Target: a volume per atom of 14.918 Å³ ± 0.010 Å³ for Al3Ir (R-3m), by adjusting the strain along [1-100] under uniaxial stress. Calculations: r2SCAN, VASP. Settings available for runs: -2.4, -1.6, -0.8 and 0 %. Intermediate values are not covered.

The search begins at -2.4 %, with a result of 14.850 Å³. Stretching a crystal usually gives it more volume. With the value so far too low, the search continues at -0.8 %, which yields 14.986 Å³. From a linear estimate the target lies at about -1.60 %. Running at the nearest setting, -1.6 %, yields 14.916 Å³. With this result inside the tolerance, the search is complete.